## Search among crystals of space group R-3m for a crystal with a prescribed minimum direct gap

It was to be determined which of 14 crystals of space group R-3m has a minimum direct gap of 3.582 eV within 0.100 eV. Candidates were calculated one after the other using FLEUR MaX-R8.1 at the WC level. All structures had been relaxed previously, using PBEsol.

The table below gives the previously known mean atomic mass of each candidate.

| candidate | mean atomic mass (u) |
|---|---|
| Sr2SO | 55.8 |
| CdPb3Se4 | 131.2 |
| CaHgO2 | 68.2 |
| SrHgO2 | 80.1 |
| Na3Li2F5 | 17.8 |
| Ba2NCl | 81.0 |
| CdPb3S4 | 107.8 |
| BaHgO2 | 92.5 |
| NaLaSe2 | 80.0 |
| K5ICl4 | 46.4 |
| B | 10.8 |
| Pb2TeS | 143.5 |
| NaTlF2 | 66.3 |
| Al4C3 | 20.6 |

For crystals of space group R-3m, it was found earlier that the minimum direct gap is mostly smaller where the mean atomic mass is higher. This trend is used in selecting candidates.

The calculations began with BaHgO2, whose minimum direct gap came out as 2.686 eV.

Since the last result was too low, a candidate with a lower mean atomic mass was taken. For NaTlF2 (66.3 u), 2.818 eV was obtained.

A result below the target was obtained, so K5ICl4 was selected, having a lower mean atomic mass of 46.4 u. The calculation gave 3.620 eV.

This crystal meets the tolerance and is recorded as the result of the search, which required three runs.